The aim is to find the thickness of a film with (010) faces at which the electron affinity of Zn2Cd2TeSe3 (Cm) reaches 3.46 eV, within 0.03 eV. This is determined by calculations with PBEsol in Quantum ESPRESSO. Calculations are available only at the following settings: 4.2, 6.3, 8.4 and 10.5 Å.

Run 1 is made at 8.4 Å and gives 3.96 eV. The value is too high. One run does not indicate the direction, so a second run follows at 10.5 Å, giving 4.07 eV. The last step went in the wrong direction, so the next run is at 6.3 Å, on the other side. It gives 3.82 eV. The result approached the target without reaching it. The next run, at 4.2 Å, continues in that direction and gives 3.44 eV. This lies within the tolerance of the target value, and the search ends here.